**Biaxial strain in the (0001) plane and the minimum direct gap of MgCd2Te3 (P3m1)**

Target: a minimum direct gap of 0.896 eV ± 0.009 eV for MgCd2Te3 (P3m1). Setting varied: biaxial strain in the (0001) plane. Method: PBEsol in GPAW. Runs are available only at -1, 0, +1 and +2 %.

Run 1 at 0 %: 1.068 eV. Above target. A second point at +1 % is needed to see the direction and gives 1.009 eV. The change was in the right direction but too small. Going further, to +2 %, gives 0.897 eV. The result matches the target of 0.896 eV within the tolerance, so the search stops after three runs.